### Search over pressure for the lattice parameter a of SrCaHf2O6 (P4/mmm)

The aim was a lattice parameter a of 5.80 Å for SrCaHf2O6 (P4/mmm), with a tolerance of 0.01 Å, reached by varying the pressure. All runs were done in MACE 0.3.16 at the MACE-MPA-0 level. Runs were available for 0, 3, 6 and 12 GPa, and only for these.

The search began at 0 GPa, which gave 5.83 Å. The result up to this point was too high, and pressure usually shortens the lattice parameters. The search accordingly moved to 3 GPa, where the value was 5.80 Å. The search ended here, since the result was within the tolerance.